At which strain along [11-20] under uniaxial stress does GaInP2 (P3m1) reach a band gap of 0.65 eV, within 0.01 eV? I worked this out with PBEsol calculations in Quantum ESPRESSO 7.5. The setup allows runs at 0, +1, +2 and +3 %, but not at any other setting.

The run at +1 % came first, with 0.58 eV. The value was below the target, so I added a run at 0 % to see the direction. That gave 0.65 eV. With that, the target of 0.65 eV is met within the tolerance, and the search is done.